The aim is to find, among 10 crystals of space group C2/m, one with a minimum direct gap of 3.7 eV within 0.1 eV. Candidates are calculated one at a time with vdW-DF2 in SIESTA 5.4.2. Before these calculations, the structures were relaxed with PBEsol, which is not the method used here.

Known values of the mean atomic mass for the candidates are as follows.

| candidate | mean atomic mass (u) |
|---|---|
| AlGaO3 | 28.9 |
| In2Ge2O7 | 44.3 |
| NaLiY2Se4 | 65.5 |
| Al2Ga2SnO8 | 33.9 |
| ScAl2In3N6 | 44.0 |
| HfSiGe2O8 | 40.0 |
| In2O3 | 55.5 |
| Mg5ZnO6 | 23.6 |
| ZrSiGe2O8 | 32.7 |
| SiGe2SnO8 | 35.0 |

Earlier results for crystals of space group C2/m show that those with a higher mean atomic mass mostly have a smaller minimum direct gap. This guides the choice of candidates. First, ZrSiGe2O8 is calculated, giving 2.1 eV. This is too low, so a crystal with a lower mean atomic mass is taken next: Mg5ZnO6, whose mean atomic mass is 23.6 u. It gives 4.2 eV. Drawing a straight line through the two latest results gives a mean atomic mass of about 25.8 u. AlGaO3, with 28.9 u, is closest among those left and yields 3.7 eV. With the target at 3.7 eV, this result is close enough, and the search concludes with this crystal.